Exercise: at which biaxial strain in the plane normal to [001] does the width of the top valence band of CdGa2Se4 (I-4) reach 0.88 eV, within 0.01 eV? We answer this with PBEsol calculations in the unnamed code. Consider only 0, +0.75, +1.5, +2.25 and +3 %, since runs at any other setting are not possible here.

Start with +3 %. The result is 0.78 eV.

The first value is too low, and it was obtained at an end of the range. Only one direction is left. Setting +2.25 % gives 0.81 eV.

A linear estimate based on the last two runs gives about +0.50 %. At +0.75 %, the nearest available setting, the result is 0.86 eV.

Drawing a straight line through the last two results puts the target near +0.15 %. The closest setting available is 0 %. It gives 0.88 eV.

Since this agrees with the target 0.88 eV within the tolerance, the search stops here.